This section looks for a crystal among 12 crystals that contain hafnium whose band gap is 2.5 eV, give or take 0.1 eV. Candidates are calculated one by one with optB88-vdW in SIESTA.

The mean nearest-neighbour distance of every candidate is already known from earlier calculations. The table below collects these values.

| candidate | structure | mean nearest-neighbour distance (Å) |
|---|---|---|
| ZrHfGe2O8 | I-4 | 1.87 |
| Zr2HfMoN4 | Cm | 2.26 |
| HfSO | P2_13 | 2.25 |
| ZrHf4N5 | I4/m | 2.26 |
| HfSnSe4 | P2/m | 2.72 |
| HfTa4NbC6 | P3m1 | 2.25 |
| HfC | zinc blende | 2.18 |
| Sr2HfSnO6 | P4/mmm | 2.23 |
| HfTi3O8 | C2/m | 1.98 |
| HfPd | CsCl type | 2.87 |
| Hf3Ge3N8 | Pm | 1.93 |
| HfTiPb2O6 | Pmm2 | 2.07 |

Earlier results for crystals that contain hafnium show that those with a larger mean nearest-neighbour distance mostly have a smaller band gap, which helps guide the choice here. The search opens with ZrHfGe2O8, and its band gap is 3.6 eV. The last result is too high, which points to a crystal with a larger mean nearest-neighbour distance. For HfTiPb2O6, with 2.07 Å, we get 2.5 eV. This crystal fits the target of 2.5 eV, which ends the search.